Question: at which biaxial strain in the (010) plane does the strain normal to the plane of In3Sn (Cmmm) reach 0.73 %, within 0.10 %? Calculations with r2SCAN in the unnamed plane-wave code answer it. Runs are available only at -1.5, -0.75, +0.75 and +1.5 %.

At -1.5 %, the first run gives 1.43 %.

Current value: too high. It is known that a crystal that is stretched in a plane usually gets thinner across it. That points to -0.75 %, which gives 0.69 %.

This meets the target of 0.73 %. No further runs.